For 11 crystals that contain phosphorus, the minimum direct gap is calculated successively with RPBE in SIESTA 5.4.2 until one is found with a value of 1.759 eV, within 0.030 eV. The atomic positions and cell shapes were taken from earlier relaxations carried out with PBE. For all candidates, the mean atomic mass is available beforehand and appears in the table that follows.

| candidate | structure | mean atomic mass (u) |
|---|---|---|
| Al7As4P3 | C2 | 42 |
| La2ZnP2Te | P-6m2 | 89 |
| Mg3P2 | Ia-3 | 27 |
| Al2AsP | Pm | 40 |
| BP | wurtzite | 21 |
| Ga2AsP | R3m | 61 |
| Ga2B2PN3 | Cm | 29 |
| Cd3P2 | Ia-3 | 80 |
| Al2B2PN3 | Cm | 19 |
| Al2Ga4As3P3 | P3m1 | 54 |
| Al5As4P | Imm2 | 47 |

Prior results for crystals that contain phosphorus suggest that the minimum direct gap is mostly smaller where the mean atomic mass is higher, and the search makes use of this relation.

For Cd3P2, the first candidate, the minimum direct gap is found to be 0.195 eV. The value lies below the target. The next candidate is therefore Mg3P2, with a lower mean atomic mass of 27 u, and its calculation yields 1.772 eV. Accordingly, this is the crystal sought, and no further candidates need to be examined.